## Which of the films with (100) faces that contain ruthenium has the wanted surface energy

Goal: a surface energy of 3.09 J/m², to within 0.07 J/m². The candidates are 12 films with (100) faces that contain ruthenium. MACE-MPA-0 calculations in MACE are run for one at a time. Earlier calculations give the mean nearest-neighbour distance of each candidate. The table lists them.

| candidate | crystal structure | film | mean nearest-neighbour distance (Å) |
|---|---|---|---|
| CoRuSi2(100) | P2_1 | 4.6 Å | 2.34 |
| IrRu2(100) | Immm | 5.4 Å | 2.59 |
| NiRuSi4(100) | C2/m | 6.3 Å | 2.33 |
| MnRuP2(100) | Pmn2_1 | 8.9 Å | 2.27 |
| NiRuGe2(100) | P2_1 | 9.5 Å | 2.45 |
| ThRu2Ge2(100) | I4/mmm | 4.2 Å | 2.45 |
| RuWN(100) | P4/nmm | 4.2 Å | 2.02 |
| Al6Co2RhRu3(100) | P2/m | 12.4 Å | 2.52 |
| Ir6Ru(100) | C2/m | 8.5 Å | 2.62 |
| Sr2HfRuO6(100) | I4/m | 11.2 Å | 2.10 |
| AlCoRu(100) | I4mm | 4.3 Å | 2.46 |
| PtRu3(100) | Imm2 | 5.4 Å | 2.58 |

The choice is guided by earlier results. In films with (100) faces that contain ruthenium, a larger mean nearest-neighbour distance mostly comes with a higher surface energy.

For CoRuSi2(100), the first candidate, the calculation gives 2.26 J/m². That is too low. So a crystal with a larger mean nearest-neighbour distance comes next: PtRu3(100), whose mean nearest-neighbour distance is 2.58 Å. It gives 2.74 J/m². Too low. We move to a larger mean nearest-neighbour distance and pick Ir6Ru(100) (2.62 Å). The result is 3.07 J/m². The result matches 3.09 J/m² within the tolerance. The search among the crystals stops here.